The question addressed here is at which biaxial strain in the (0001) plane the volume per atom of MoN (P6_3/mmc) reaches 9.853 Å³, within 0.020 Å³. It is answered by PET-OMat-S calculations in UPET 0.3.1. Calculations can be carried out only at -1.6, -0.8, 0, +0.8 and +1.6 %.

The first run, at 0 %, gives 10.091 Å³. The current value is too high. It is known that stretching a crystal usually gives it more volume. The search therefore moves to -0.8 %, which yields 9.977 Å³. The straight line through the two most recent results meets the target at roughly -1.67 %. At -1.6 %, the nearest setting that can be used, the calculation gives 9.865 Å³. This value meets the target of 9.853 Å³ within the tolerance, and no further run is needed.